Which of the 8 crystals that contain hydrogen reaches a volume per atom of 11.542 Å³, within 0.200 Å³, follows from calculations with PBEsol+D3(BJ) in VASP, run for one candidate at a time. For every candidate, the mean atomic mass is already known and appears in the table.

<table>
<tr><th>candidate</th><th>structure</th><th>mean atomic mass (u)</th></tr>
<tr><td>NaAlH4</td><td>I4_1/a</td><td>9.00</td></tr>
<tr><td>LiHO</td><td>P4/nmm</td><td>7.98</td></tr>
<tr><td>KCdHCO3</td><td>P-6m2</td><td>30.36</td></tr>
<tr><td>NaHS</td><td>P2_1/m</td><td>18.69</td></tr>
<tr><td>MgAl2H8</td><td>P-3m1</td><td>7.85</td></tr>
<tr><td>NaHS</td><td>R3m</td><td>18.69</td></tr>
<tr><td>NaHS</td><td>Pbcm</td><td>18.69</td></tr>
<tr><td>SrAlSiH</td><td>P3m1</td><td>35.92</td></tr>
</table>

For crystals that contain hydrogen, earlier results link a higher mean atomic mass to a larger volume per atom in most cases. The choice of the next candidate follows this trend. KCdHCO3 comes first and gives 12.902 Å³. Too high. A candidate with a lower mean atomic mass follows, namely NaHS (R3m) at 18.69 u, and yields 15.531 Å³. With NaHS (R3m), the result drifts away from the target, so the rule based on the mean atomic mass does not hold here. Since the value lies above the target, the search picks MgAl2H8, whose mean atomic mass of 7.85 u is lower. It gives 11.534 Å³. The crystal therefore fits the target, which ends the search.